### Search among crystals of four elements for a target transverse speed of sound

A search was made among 9 crystals of four elements for a transverse speed of sound of 1.081 km/s, within 0.080 km/s, with each candidate calculated in turn using PBEsol in VASP. Values of the volume per atom for each candidate were available from earlier calculations and are listed in the following table.

```
candidate   structure  volume per atom (Å³)
RbHf2InO6      P4/mmm                  14.8
Cs2CuAuO2        C2/m                  27.4
Y4Hf3TiO14       R-3m                  12.4
Ba2SbPO6        Fm-3m                  13.1
MgCd2Te2S       I-4m2                  30.5
LiLaCdAs2        Pmmm                  21.1
Ta2AlRhO8        Imm2                  10.7
GaInCu2O4        P2/m                  12.3
Na2YTe2F         Cmmm                  27.8
```

For crystals of four elements, previous results indicated that the volume per atom and the transverse speed of sound mostly moved in opposite directions, those with a larger volume per atom having a lower transverse speed of sound. This informed the selection.

1. The search began with GaInCu2O4, which gave a transverse speed of sound of 2.726 km/s.
2. To lower the result, a candidate with a larger volume per atom was selected, namely Cs2CuAuO2 (27.4 Å³). It gave 1.042 km/s.

This crystal satisfied the requirement of 1.081 km/s, and the search closed after two runs.